### Matching a desired shear modulus within crystals that contain lead

Among 13 crystals that contain lead, we look for one with a shear modulus of 61.6 GPa within 3.0 GPa. The shear modulus is calculated for one candidate at a time with r2SCAN in the unnamed plane-wave code. We list the formation energy of the candidates in the table below. The values are taken from earlier calculations.

```json
[
  {"candidate": "Sr2ZrPbO6", "structure": "Fm-3m", "formation energy (eV/atom)": -2.695},
  {"candidate": "ZrTiPb2O6", "structure": "P4mm", "formation energy (eV/atom)": -2.629},
  {"candidate": "CsRbPb2Cl6", "structure": "Pmn2_1", "formation energy (eV/atom)": -1.766},
  {"candidate": "GePb4Te5", "structure": "R-3m", "formation energy (eV/atom)": -0.392},
  {"candidate": "Sn3PbSe3S", "structure": "P4/mmm", "formation energy (eV/atom)": -0.458},
  {"candidate": "Lu3PbS4", "structure": "Pm-3m", "formation energy (eV/atom)": -1.586},
  {"candidate": "In3Pb", "structure": "Cmmm", "formation energy (eV/atom)": 0.000},
  {"candidate": "Sn2PbO4", "structure": "P4_2/mbc", "formation energy (eV/atom)": -1.186},
  {"candidate": "Hg3PbS4", "structure": "P-43m", "formation energy (eV/atom)": -0.260},
  {"candidate": "SrNb2PbO6", "structure": "Fm-3m", "formation energy (eV/atom)": -2.635},
  {"candidate": "GePb", "structure": "wurtzite", "formation energy (eV/atom)": 0.251},
  {"candidate": "Cs2GePbI6", "structure": "Fm-3m", "formation energy (eV/atom)": -1.189},
  {"candidate": "BaTaAlPbO6", "structure": "F-43m", "formation energy (eV/atom)": -2.863}
]
```

The choice of candidates is guided by earlier results for crystals that contain lead. In these, the shear modulus is mostly lower when the formation energy is higher. Starting with ZrTiPb2O6, the result is 46.5 GPa. Since the value is too low, BaTaAlPbO6 is taken next for its lower formation energy of −2.863 eV/atom. The result is 103.3 GPa. A straight line through the last two results puts the target at a formation energy of about −2.691 eV/atom. Of the remaining candidates, Sr2ZrPbO6 comes nearest, with −2.695 eV/atom. It gives 78.2 GPa. The result is above the target. A higher formation energy is chosen next: SrNb2PbO6, with −2.635 eV/atom, which gives 61.9 GPa. This value is within the tolerance. The search ends with this crystal, after four runs.